The question here is at which pressure the lattice parameter a of V2Zn2O7 (C2/m) reaches 6.72 Å, within 0.03 Å. It is answered with PBE calculations in VASP. Calculations for this entry are available only at 0, 1.5, 3 and 6 GPa.

Starting at 0 GPa, the calculation gives 7.06 Å.

The value so far is too high, and since pressure usually shortens the lattice parameters, the next setting to try is 1.5 GPa, which gives 6.74 Å. The value is close enough to the target of 6.72 Å, which ends the search after two runs.